Matching a set band gap for SiO2 (C2/c) by varying the strain along [001] under uniaxial stress

To find the strain along [001] under uniaxial stress giving SiO2 (C2/c) a band gap of 5.63 eV (tolerance 0.01 eV), a series of PBEsol calculations was carried out in VASP 6.6.1. Runs can be carried out at -1, 0, +1 and +2 %, and nowhere in between.

A first run at 0 % yields 5.67 eV. The result exceeds the target, and a second point is needed to see which way to go. At +2 % the value is 5.60 eV.

The last two runs, joined by a straight line, reach the target at approximately +1.1 %. The next run is therefore at +1 %, which gives 5.64 eV. This lies within the tolerance, so the search ends here.